The aim is a volume per atom of 10.23 Å³ for Si3Ge3N8 (R3), within 0.02 Å³, and the setting to vary is the biaxial strain in the (10-10) plane. Each run is a PBEsol calculation in Quantum ESPRESSO. My calculations are limited to the following settings: -2.4, -1.6, -0.8 and 0 %.

The first run, at 0 %, gives 10.44 Å³. The current result is too high. I use the fact that stretching a crystal usually gives it more volume, so -1.6 % is the natural next step. It gives 10.23 Å³. This is close enough to the target of 10.23 Å³, and the search ends after two runs.